Among 11 indium-doped crystals that contain oxygen, a crystal is sought with a substitution energy of 1.2 eV, within a tolerance of 0.2 eV. The substitution energy of each candidate is calculated in turn with PET-MAD-S 1.6, using UPET. The candidates, together with their changes in volume per atom from earlier calculations, are listed below.

```
candidate  crystal structure                      defect  change in volume (%)
GeO2                P4_2/mnm  In-doped, cell of 24 atoms                  5.47
HfGeO4                  Cmmm  In-doped, cell of 24 atoms                  4.32
HfNbO4                 P-4m2  In-doped, cell of 24 atoms                  1.09
LiCd5O3F5                R3m  In-doped, cell of 28 atoms                 -1.87
MgGa2O4               spinel  In-doped, cell of 28 atoms                  2.76
RhIr3O8                 Cmmm  In-doped, cell of 24 atoms                  2.63
AlGa3O6                   R3  In-doped, cell of 40 atoms                  2.96
SiGeSn2O8               Imm2  In-doped, cell of 48 atoms                  0.94
BaSnO3      cubic perovskite  In-doped, cell of 40 atoms                  0.88
ZnCdO2                  R-3m  In-doped, cell of 28 atoms                  0.29
ZnAl2O4               spinel  In-doped, cell of 28 atoms                  4.10
```

Previous results for indium-doped crystals that contain oxygen indicate that the substitution energy is mostly higher where the change in volume per atom is larger. This relation informs the selection.

The search begins with In-doped LiCd5O3F5, whose substitution energy is calculated to be -1.0 eV. Since the value falls short of the target, the next candidate should have a larger change in volume per atom. The choice falls on In-doped ZnCdO2 (0.29 %), which gives -1.1 eV. The outcome for In-doped ZnCdO2 runs against the guiding tendency and takes the value further from the target. The change in volume per atom is therefore an imperfect guide, and the search goes on. To raise the result, the search moves to a larger change in volume per atom, selecting In-doped MgGa2O4 (2.76 %). The value obtained is 1.1 eV. With this value, the crystal meets the target of 1.2 eV and the search is complete after three runs.